## Controlling the minimum direct gap of AlN (wurtzite) with the biaxial strain in the (11-20) plane: a worked exercise

Exercise: find the biaxial strain in the (11-20) plane for which the minimum direct gap of AlN (wurtzite) equals 5.066 eV to within 0.008 eV. We use r2SCAN, as implemented in VASP. Only the settings -2.25, -1.5, -0.75 and 0 % are available for the calculations.

A first calculation at 0 % yields 4.936 eV. A first result below the target at the outermost setting leaves only one direction open. The search therefore turns to -1.5 % and finds 5.045 eV. The value moved toward the target without reaching it. So we go further, to -2.25 %. The result is 5.083 eV. Look at the neighbouring settings -2.25 % and -1.5 %. Their results bracket 5.066 eV. Both miss the tolerance. The best available choice is -2.25 %, at 5.083 eV. Interpolating linearly gives an estimate of about -1.91 %.

The table below lists all runs described above. They appear in the order in which they were made.

<table>
<tr><th>strain (%)</th><th>minimum direct gap (eV)</th></tr>
<tr><td>0</td><td>4.936</td></tr>
<tr><td>-1.5</td><td>5.045</td></tr>
<tr><td>-2.25</td><td>5.083</td></tr>
</table>